Which strain along [1-100] under uniaxial stress gives Ga2In6Se5S3 (P3m1) an effective hole mass of 0.167 mₑ? We accept any result within 0.006 mₑ. To find out, we run PBE+D3(BJ) calculations in GPAW 26.7.0. Only the following settings can be chosen for a run: -3, -1.5, 0 and +1.5 %.

At 0 %, the first calculation yields 0.179 mₑ.

We are too high. A single run cannot show the right direction. The second run, at +1.5 %, gives 0.148 mₑ. The search ends without a match. The target is 0.167 mₑ. It lies between the results for 0 % and +1.5 %, which are neighbouring settings. Neither result is within the tolerance. 0 % comes closest, with 0.179 mₑ. By linear interpolation, the target would be reached at about +0.6 %.